Which of 12 crystals that contain oxygen reaches a density of 5.3 g/cm³, within 0.2 g/cm³? To answer this, I computed the density of one candidate at a time with PBEsol in VASP. The following table lists the mean atomic mass, already known for every candidate.

| candidate | structure | mean atomic mass (u) |
|---|---|---|
| La8Se3S5O4 | P1 | 79 |
| CdTiO3 | Pna2_1 | 42 |
| Ba2Mn2Sb2O | P6_3/mmc | 92 |
| Mg3Zn4O7 | Imm2 | 32 |
| LuScGa2O6 | P-3m1 | 46 |
| Cd4Sb2O | I4/mmm | 101 |
| HfSi2SnO8 | I-4m2 | 40 |
| SrTiO3 | cubic perovskite | 37 |
| NaP3H2O9 | P-1 | 17 |
| Hf2TaVO8 | Cmm2 | 60 |
| Sc2Hf3C4O | R3m | 69 |
| NiO | zinc blende | 37 |

The choice of candidates was guided by earlier results for crystals that contain oxygen, in which a higher mean atomic mass was mostly accompanied by a higher density.

The search opened with Sc2Hf3C4O, which yielded 9.4 g/cm³. The value exceeds the target. I therefore chose a candidate with a lower mean atomic mass, namely NaP3H2O9 (17 u), and obtained 2.8 g/cm³. The value falls short of the target. I therefore chose a candidate with a higher mean atomic mass, namely Hf2TaVO8 (60 u), and obtained 8.5 g/cm³. With the result too high, I selected Mg3Zn4O7, which has a lower mean atomic mass of 32 u. It yielded 4.5 g/cm³. That is too low. Moving to a higher mean atomic mass, I calculated CdTiO3, whose mean atomic mass is 42 u, and found 6.3 g/cm³. This is too high, so I turned to a crystal with a lower mean atomic mass: SrTiO3, whose mean atomic mass is 37 u. It gave 5.2 g/cm³. With this result inside the tolerance, I identified this crystal as the one sought.